This search targets a transverse speed of sound of 3.598 km/s (within 0.080 km/s) among 9 crystals that contain lanthanum. I calculate candidates one by one with PBEsol in the unnamed code. Earlier calculations give the volume per atom for each candidate, as summarised below.

```
candidate  structure  volume per atom (Å³)
LaNbO4          P2/c                13.506
LaBi2ClO4     P4/mmm                17.422
La2CdCu       P4/mmm                25.723
LaAl2SbO6     P4/mmm                10.522
LaBiTeO2        I4mm                20.639
ThLa3Zn2        Fmm2                26.541
La2HfPbO6        R-3                15.980
La2TiInO6        R-3                12.995
LaYAl2O6       P-3m1                12.501
```

Among crystals that contain lanthanum, a larger volume per atom has mostly gone with a lower transverse speed of sound in earlier results, and I rely on this to choose among the candidates. For the first candidate, ThLa3Zn2, the calculation gives 1.568 km/s. The value lies below the target, so I select LaNbO4, with a smaller volume per atom of 13.506 Å³. I find 3.099 km/s. The result falls short of the target. I therefore choose LaAl2SbO6, whose volume per atom is smaller at 10.522 Å³, and obtain 4.434 km/s. The last two results, joined by a straight line, place the target at a volume per atom of roughly 12.391 Å³. I take LaYAl2O6, whose volume per atom of 12.501 Å³ is closest, and obtain 3.559 km/s. This crystal matches the target of 3.598 km/s within the tolerance, so it is the one I was looking for. The search took four runs.